Aim: find among 9 crystals of space group I-4m2 one whose minimum direct gap is 5.680 eV, within 0.090 eV. Candidates are run one by one with PBEsol0 in VASP. The geometries used here come from an earlier relaxation with PBE. For guidance, the known mean atomic mass of each candidate:

| candidate | mean atomic mass (u) |
|---|---|
| VInSi2O8 | 29.2 |
| Sc2AlN3 | 26.5 |
| YVSi2O8 | 27.0 |
| ScVSi2O8 | 23.3 |
| AlIn2N3 | 49.8 |
| Cd4HgS5 | 81.1 |
| AlGa2N3 | 34.7 |
| VGaSi2O8 | 25.4 |
| AlB2N3 | 15.1 |

The choice is steered by earlier results for crystals of space group I-4m2, in which mean atomic mass and minimum direct gap mostly move in opposite directions, a higher mean atomic mass going with a smaller minimum direct gap.

We begin with AlGa2N3. Its minimum direct gap is calculated as 4.211 eV. Too low. Moving to a lower mean atomic mass, we try AlB2N3 (15.1 u), which gives 5.624 eV. This crystal meets the target of 5.680 eV, so no further candidates need checking.